## A crystal with a chosen bulk modulus among crystals of space group Pm that contain selenium

I ask which of 15 crystals of space group Pm that contain selenium has a bulk modulus of 21.38 GPa, within 2.00 GPa, and calculate the bulk modulus for one candidate at a time with PET-MAD-S 1.6 in UPET. The following table collects the mean nearest-neighbour distances of the candidates, taken from earlier calculations.

```json
[
  {"candidate": "Mg6TeSe3S2", "mean nearest-neighbour distance (Å)": 2.5261},
  {"candidate": "Zn6TeSe3S2", "mean nearest-neighbour distance (Å)": 2.4054},
  {"candidate": "Mg4Te2SeS", "mean nearest-neighbour distance (Å)": 2.5806},
  {"candidate": "TaVSe5", "mean nearest-neighbour distance (Å)": 2.4087},
  {"candidate": "Hg6TeSe3S2", "mean nearest-neighbour distance (Å)": 2.6355},
  {"candidate": "Sb4Te4SeS", "mean nearest-neighbour distance (Å)": 2.8279},
  {"candidate": "Zn2InAgSe4", "mean nearest-neighbour distance (Å)": 2.4777},
  {"candidate": "ZnCd3SeS3", "mean nearest-neighbour distance (Å)": 2.4531},
  {"candidate": "Cd6TeSe3S2", "mean nearest-neighbour distance (Å)": 2.6095},
  {"candidate": "Cd4Te2SeS", "mean nearest-neighbour distance (Å)": 2.6516},
  {"candidate": "MgCd3SeS3", "mean nearest-neighbour distance (Å)": 2.5175},
  {"candidate": "Mg2Zn2TeSeS2", "mean nearest-neighbour distance (Å)": 2.4476},
  {"candidate": "Zn3Cd3Te4SeS", "mean nearest-neighbour distance (Å)": 2.5818},
  {"candidate": "Zn4TeSe2S", "mean nearest-neighbour distance (Å)": 2.4223},
  {"candidate": "Bi2Sb2Te5Se", "mean nearest-neighbour distance (Å)": 3.0050}
]
```

Among crystals of space group Pm that contain selenium, a larger mean nearest-neighbour distance has mostly gone with a lower bulk modulus in earlier results. I let this guide which candidate to try.

The first candidate is Zn3Cd3Te4SeS, and its bulk modulus comes out as 45.46 GPa.

Too high. I therefore pick Sb4Te4SeS, whose mean nearest-neighbour distance is larger at 2.8279 Å, and obtain 19.53 GPa.

With this result the crystal matches the target, and I stop.